Goal: find which of 15 crystals of space group Cm has a band gap of 0.7 eV, within 0.1 eV. We calculate the band gap one candidate at a time with LDA in GPAW 26.7.0. Structures come from an earlier relaxation with rev-vdW-DF2. We already have the mean atomic mass for all candidates, listed here:

| candidate | mean atomic mass (u) |
|---|---|
| CdPbSe2 | 119 |
| B5SbN6 | 22 |
| Te3SeC | 95 |
| Hf2MoTe3S3 | 104 |
| MgGe2SnO4 | 44 |
| CuGeSn2O4 | 55 |
| Pt2Se3S | 110 |
| Ni2P2Te3S3 | 66 |
| Sn8Se5S3 | 90 |
| W2SeS3 | 90 |
| ZnGeO2 | 43 |
| BaSn3O4 | 70 |
| Bi2Sb2TeSe3S2 | 109 |
| B3AsN2 | 23 |
| GaBiTeSe2 | 113 |

Earlier results for crystals of space group Cm show that those with a higher mean atomic mass mostly have a smaller band gap, which helps pick the next candidate. Starting with ZnGeO2: 2.1 eV. Since the value exceeds the target, the next candidate is Te3SeC, whose mean atomic mass is higher at 95 u. Its result is 0.0 eV. From a straight line through the last two results, we'd want a mean atomic mass near 78 u. BaSn3O4 comes nearest (70 u) and gives 0.8 eV. That matches 0.7 eV within the tolerance, so this is our crystal.